This search concerns CdSe (zinc blende) and its band gap. The target is 0.35 eV, with a tolerance of 0.01 eV. The setting to vary is the biaxial strain in the (110) plane, and the runs use PBEsol in VASP. Runs can be carried out at 0, +0.8, +1.6 and +2.4 % and at no other settings.

The first run is at 0 %. It gives 0.47 eV.

With the starting setting at the edge of what is available and its result above the target, the search can only proceed in one direction. It moves to +1.6 %, where the calculation returns 0.35 eV. The result lies within the tolerance. The search took two runs in total.